The question was at which strain along [100] under uniaxial stress the volume per atom of MgWO4 (P2/c) reached 10.915 Å³, within 0.005 Å³. We answered it with PBEsol calculations in VASP 6.6.1. We could run the calculations at -0.75, 0, +0.75 and +1.5 % and at no other settings.

We started at 0 %. The result was 10.952 Å³. We had a value that was too high. The physics was clear: stretching a crystal usually gives it more volume. So -0.75 % came next. Its result was 10.918 Å³. This was within the tolerance. The search stopped.